We want the biaxial strain in the (001) plane at which CaCu2O4 (I4_1/a) has a density of 5.10 g/cm³. A deviation of up to 0.02 g/cm³ is acceptable. The calculations use MACE-MPA-0 in MACE. The allowed settings are -4.5, -3, -1.5 and 0 %, and no others.

A first calculation at 0 % yields 4.79 g/cm³. We have a value that is too low. It is known that stretching a crystal usually lowers its density. That points the search toward -3 %. With -3 % we obtain 5.00 g/cm³.

The linear estimate is -4.4 %. Of the available settings, -4.5 % is nearest. It yields 5.11 g/cm³. The tolerance is met. The search took three runs.